In this example we had 11 films with (10-10) faces that contain oxygen and wanted to find one with a band gap of 3.284 eV, within 0.100 eV. We calculated the band gap with r2SCAN in the unnamed code, one candidate at a time. The mean nearest-neighbour distance of each candidate was already known from earlier calculations. We listed these values in the table below.

| candidate | crystal structure | film | mean nearest-neighbour distance (Å) |
|---|---|---|---|
| MgZn3Cd2O6(10-10) | P31m | 10.2 Å | 1.963 |
| GaCuO2(10-10) | R-3m | 4.3 Å | 1.831 |
| MgCdO2(10-10) | R-3m | 5.4 Å | 1.987 |
| ZnO(10-10) | wurtzite | 11.4 Å | 1.916 |
| ZrGe2O6(10-10) | P-31m | 12.7 Å | 1.861 |
| AlInCu2O4(10-10) | P-3m1 | 10.6 Å | 1.883 |
| Ta2NbO6(10-10) | P-3m1 | 12.6 Å | 1.969 |
| SiO2(10-10) | P3_121 | 15.9 Å | 1.588 |
| Cr2Ag3AuO4(10-10) | – | 10 Å, Au at the surface | 2.039 |
| ZrO(10-10) | P-62m | 16.7 Å | 2.183 |
| AlCuO2(10-10) | P6_3/mmc | 4.9 Å | 1.834 |

We used a trend seen in earlier results for films with (10-10) faces that contain oxygen: those with a larger mean nearest-neighbour distance mostly had a smaller band gap. This guided which candidate we picked. We started with MgCdO2(10-10). Its band gap was 0.657 eV. The last value was too low, so we looked for a smaller mean nearest-neighbour distance. With 1.588 Å, SiO2(10-10) fit, and it gave 3.336 eV. That was close enough: SiO2(10-10) gave 3.336 eV. We needed two runs to find it.